## Screening crystals of three elements by band gap

Target: band gap of 3.4 eV ± 0.1 eV among 13 crystals of three elements. Candidates are calculated one by one with PBEsol0 in VASP. The crystal structures had been relaxed with PBEsol before these calculations.

Candidates with their known mean atomic mass:

```json
[
  {"candidate": "Y3ReO8 (Cmcm)", "mean atomic mass (u)": 48.41},
  {"candidate": "In2SbAs (P3m1)", "mean atomic mass (u)": 106.58},
  {"candidate": "Zn2SeS (P-4m2)", "mean atomic mass (u)": 60.45},
  {"candidate": "Au8SO3 (P-42m)", "mean atomic mass (u)": 137.98},
  {"candidate": "Li8SO3 (P-42m)", "mean atomic mass (u)": 11.30},
  {"candidate": "SbSI (P2_1/m)", "mean atomic mass (u)": 93.57},
  {"candidate": "YPtSb (half-Heusler)", "mean atomic mass (u)": 135.25},
  {"candidate": "LaPtSb (half-Heusler)", "mean atomic mass (u)": 151.92},
  {"candidate": "SnSiO4 (Cmmm)", "mean atomic mass (u)": 35.13},
  {"candidate": "Zr3Sn3N8 (R-3m)", "mean atomic mass (u)": 52.99},
  {"candidate": "TiZnI6 (R-3)", "mean atomic mass (u)": 109.33},
  {"candidate": "TiZnCl6 (R-3)", "mean atomic mass (u)": 40.74},
  {"candidate": "Al2SbAs (P-4m2)", "mean atomic mass (u)": 62.66}
]
```

Among crystals of three elements, a higher mean atomic mass has mostly gone with a smaller band gap in earlier results. The search uses this to pick candidates. Run 1, Al2SbAs: 2.0 eV. To bring the value up, Li8SO3 is chosen for its lower mean atomic mass (11.30 u). Result: 4.3 eV. Linear estimate: target near mean atomic mass 31.40 u. SnSiO4, at 35.13 u, is closest among those left and gives 4.8 eV. SnSiO4 does not follow the trend in mean atomic mass and moves away from the target. Proceeding with the remaining candidates. To bring the value down, Zn2SeS is chosen for its higher mean atomic mass (60.45 u). Result: 3.4 eV. This crystal matches the target within the tolerance, which ends the search after four runs.